### Screening crystals of space group Cm by mean nearest-neighbour distance

Target: mean nearest-neighbour distance of 1.8354 Å ± 0.0400 Å among 12 crystals of space group Cm. Candidates are calculated one by one with SevenNet-0+D3(BJ) in SevenNet. Already available for all candidates is the mean atomic mass:

| candidate | mean atomic mass (u) |
|---|---|
| Ga2SiGeO7 | 32.0 |
| ZnCd2HgTe4 | 125.1 |
| AlGaSbAs | 73.3 |
| K2BrCl | 48.4 |
| Sn3Se4S2 | 81.8 |
| WMoTe4 | 131.7 |
| AlGaO3 | 28.9 |
| Al2InAs2P | 58.3 |
| Cd5PbSe3S3 | 91.9 |
| Ga3AlN4 | 36.5 |
| TaNbGa2O8 | 45.1 |
| W2MoSe3S3 | 88.5 |

Among crystals of space group Cm, a higher mean atomic mass has mostly gone with a larger mean nearest-neighbour distance in earlier results. The search uses this to pick candidates.

1. Run 1, K2BrCl: 3.1739 Å.
2. The result is too high. Moving to a lower mean atomic mass, AlGaO3 at 28.9 u gives 1.8314 Å.

This crystal is the one that was looked for, and the search ends.